A search through crystals with the zinc-blende structure for a wanted maximum zone-centre phonon frequency without LO shift

The question in this part is which of 15 crystals with the zinc-blende structure has a maximum zone-centre phonon frequency without LO shift of 185 cm⁻¹, within 20 cm⁻¹, where the maximum zone-centre phonon frequency without LO shift is calculated for one candidate at a time with PBEsol in VASP. The following table summarises the mean nearest-neighbour distance of each candidate as known from earlier calculations.

```
candidate,mean nearest-neighbour distance (Å)
CuS,2.2209
KBr,3.1689
InN,2.1603
AgS,2.4171
TaC,2.0761
TaGe,2.5078
BN,1.5621
GaBi,2.7418
GaN,1.9470
HfC,2.1627
NiS,2.1505
GeC,1.9762
InP,2.5458
AlN,1.8956
AlSb,2.6712
```

Earlier results for crystals with the zinc-blende structure show that those with a larger mean nearest-neighbour distance mostly have a lower maximum zone-centre phonon frequency without LO shift, and this trend was used to guide the choice of candidates. The first candidate is KBr, whose maximum zone-centre phonon frequency without LO shift comes out as 119 cm⁻¹. The result is too low, which points to a smaller mean nearest-neighbour distance. The next candidate is therefore GaBi, with a mean nearest-neighbour distance of 2.7418 Å, and it gives 180 cm⁻¹. Since this result lies within the tolerance, this crystal is the one being looked for, and the search was complete after two runs.